Out of 11 sheets that contain bismuth, we look for a crystal whose electron affinity comes to 4.30 eV, allowing 0.03 eV. Its electron affinity is computed candidate by candidate with PBE+D3(BJ) in GPAW.

Each candidate's mean nearest-neighbour distance is available from earlier calculations, and the table that follows sets these values side by side.

```
candidate                     form  mean nearest-neighbour distance (Å)
Bi2Sb2Te3Se3              2 layers                                 2.93
BiSbI6                single layer                                 3.05
MnBi2Te4      parallel, Te over Bi                                 2.96
Bi2Te3        parallel, Te over Bi                                 3.09
Bi4Te2Se3S                2 layers                                 2.92
BiSb7Te12             single layer                                 3.01
Bi4AsTe4Cl            single layer                                 3.02
Bi5SbTe9              single layer                                 3.06
Bi2Te2Se      parallel, Te over Se                                 3.01
Bi2Te2S        parallel, Te over S                                 3.01
Bi4BrCl3O4                2 layers                                 2.58
```

The choice of candidates is guided by what earlier results show for sheets that contain bismuth, namely that those with a larger mean nearest-neighbour distance mostly have a smaller electron affinity. The first candidate is Bi4AsTe4Cl, and its electron affinity comes out as 4.59 eV. Since the value lies above the target, we turn to a crystal with a larger mean nearest-neighbour distance, namely Bi5SbTe9 with 3.06 Å, and obtain 4.29 eV. This is within the tolerance around the target of 4.30 eV, so the crystal sought has been found.